### Tuning the lattice parameter c of SiSb2O7 (P6_3/m) by varying the share of Sb replaced by As

In this example, the share of Sb replaced by As is sought at which the lattice parameter c of SiSb2O7 (P6_3/m) reaches 13.0089 Å, within 0.0300 Å. The question is answered by calculations with r2SCAN in VASP 6.6.1. The choice of settings is limited, since a run can be set up only at 0, 25, 50, 75 and 100 %.

The search is started at 100 %, where 12.6394 Å is obtained.
The search was started at an extreme setting, and the result came out too low. Only one direction is left open. With 75 %, the next run yields 12.8357 Å.
By a linear estimate through the last two points, about 53 % would be needed. The run is therefore made at 50 %, the nearest available setting, and gives 13.0226 Å.
The difference from the target, 13.0089 Å, is now within the tolerance, so the search can be ended.